From a set of 10 crystals that contain osmium, a crystal with a degree of spin polarisation near the Fermi level of 61.06 %, within 3.00 %, is to be found by successive PBEsol calculations with GPAW 26.7.0.

For each candidate, the volume per atom obtained in earlier calculations is summarised in the table below.

```
candidate,volume per atom (Å³)
Cs2OsBr3Cl3 (Fmm2),30.94
Ba2CaOsO6 (Fm-3m),14.38
K2OsBr2Cl4 (Imm2),26.48
Na2OsBr3Cl3 (Fmm2),27.34
CoOs (CsCl type),12.21
K2OsBr3Cl3 (Fmm2),27.36
GaFe4Os2Sn (Amm2),13.34
NbCo3Cu3Os (P-4m2),12.00
Ba2TaOsO6 (P4/mmm),13.19
Rb2OsBr3Cl3 (Fmm2),28.70
```

Among crystals that contain osmium, a higher degree of spin polarisation near the Fermi level has mostly been found together with a larger volume per atom in earlier work. The selection is guided accordingly. Calculation of the first candidate, Ba2TaOsO6, gives 2.22 %. A larger volume per atom is sought next because the value is too low, and K2OsBr2Cl4, with a volume per atom of 26.48 Å³, gives 97.79 %. The result lies above the target, and the next candidate is therefore Ba2CaOsO6, whose volume per atom is smaller at 14.38 Å³. A value of 62.18 % is obtained. This result is within the tolerance, so this crystal was identified as the one sought.